# Search for the biaxial strain in the (0001) plane that gives Ti2AlGaO6 (R3) a target density

At which biaxial strain in the (0001) plane does Ti2AlGaO6 (R3) have a density of 4.71 g/cm³? A deviation of up to 0.01 g/cm³ is accepted. The search uses PBEsol calculations run in VASP 6.6.1. The set of accessible settings is limited to -1.5, 0, +1.5 and +3 %.

The first setting is 0 %. It yields 4.87 g/cm³. The current value is too high. It is known that stretching a crystal usually lowers its density. The next setting is chosen on that basis. The run uses +1.5 %. It gives 4.79 g/cm³. By a straight line through the last two points, the target lies near +3.0 %. +3 % is the nearest setting available. It yields 4.71 g/cm³. This lies within the tolerance. The search ends after three runs.

The table that follows records each run of the procedure above in its order of execution.

| strain (%) | density (g/cm³) |
|---|---|
| 0 | 4.87 |
| 1.5 | 4.79 |
| 3 | 4.71 |